## Target minimum optical phonon frequency for CaF2 (fluorite): search over biaxial strain in the (001) plane

For CaF2 (fluorite), we look for the biaxial strain in the (001) plane at which the minimum optical phonon frequency equals 236.7 cm⁻¹ to within 2.0 cm⁻¹. Each run uses PBEsol in Quantum ESPRESSO. We can run the calculation at -2.4, -1.2, 0, +1.2 and +2.4 %, but not at any other setting.

The search begins at 0 %, which gives 250.3 cm⁻¹. This is too high, and one run does not show which way to go. A second run at +2.4 % gives 225.4 cm⁻¹. A linear estimate from the last two runs puts the target near +1.3 %. We run at +1.2 %, the closest available setting, and obtain 237.9 cm⁻¹. The result is close enough to 236.7 cm⁻¹, and no further runs are needed.